The aim was to find the share of Hf replaced by Ti at which the formation energy of HfSe2 (Pca2_1) reached -1.060 eV/atom, within 0.010 eV/atom. This was determined by calculations with PBEsol in GPAW. Runs were possible only at the following settings: 0, 25, 50, 75 and 100 %.

The search began at 0 %, where the result was -1.177 eV/atom.

Since the first run already lay at an end of the range and fell below the target, the remaining choices lay on a single side. The search moved to 25 %, where the result was -1.113 eV/atom.

From a linear estimate based on the last two runs, the target was expected at about 46 %. The next run, at 50 %, gave -1.056 eV/atom.

This value satisfied the tolerance set for the target, and the search finished after three runs in total.